This section describes how I searched for the share of Se replaced by S at which the lattice parameter c of Bi2TeSe2 (R-3m) equals 10.032 Å within 0.010 Å, with calculations at the rev-vdW-DF2 level in VASP 6.6.1. Only 0, 33.3, 66.7, 83.3 and 100 % can be used as settings.

I started at 83.3 %, which gives 9.920 Å. This is below the target, and a single run does not show which way to go, so I made a second run at 33.3 %. It gives 10.037 Å. That is close enough to the target of 10.032 Å, and no further runs were needed.